Adjusting the biaxial strain in the (100) plane to obtain a chosen volume per atom for Nb2CN (Pm)

To find the biaxial strain in the (100) plane at which Nb2CN (Pm) has a volume per atom of 11.21 Å³, within 0.01 Å³, a series of CHGNet 0.3.0 calculations was run in the chgnet package. Runs can be performed at -3, -2, -1 and 0 %, and at no settings in between.

Starting from 0 %, the first result is 11.28 Å³. At this point the result is too high. It is known that stretching a crystal usually gives it more volume. This points the search toward -2 %, where the value is 11.15 Å³. A linear estimate from the last two results places the target near -1.1 %, so the next run is at -1 %, the closest available setting. It yields 11.21 Å³. The result lies within the tolerance, and the search is complete after three runs.